We want the pressure at which the density of GaInHgSe4 (Aem2) comes to 6.719 g/cm³, give or take 0.010 g/cm³, and we are finding it with LDA in SIESTA 5.4.2. Runs are only possible at 0, 0.5, 1 and 2 GPa.

The first run, at 0 GPa, gives 6.448 g/cm³. Our current value is too low, and pressure raises the density. That tells us which side to search, so the next setting was 1 GPa, giving 6.586 g/cm³.

Drawing a straight line through the last two results puts the target near 1.96 GPa. We ran the closest available setting, 2 GPa, and got 6.713 g/cm³. This is close enough to the target of 6.719 g/cm³, and we stop after three runs.